I want the biaxial strain in the (0001) plane that brings the mean nearest-neighbour distance of Ga2TeSe (P3m1) to 2.527 Å, within 0.001 Å, and I find it through PBE+D3(BJ) calculations in GPAW 26.7.0. The available settings are -0.8, 0, +0.8 and +1.6 %. I cannot run the calculation at any other value.

I start at 0 %, which gives 2.517 Å. At this point the result was too low. It is known that stretching a crystal usually moves its atoms apart, so the next run used +1.6 % and gave 2.527 Å. With that, the target is met and no further runs are needed.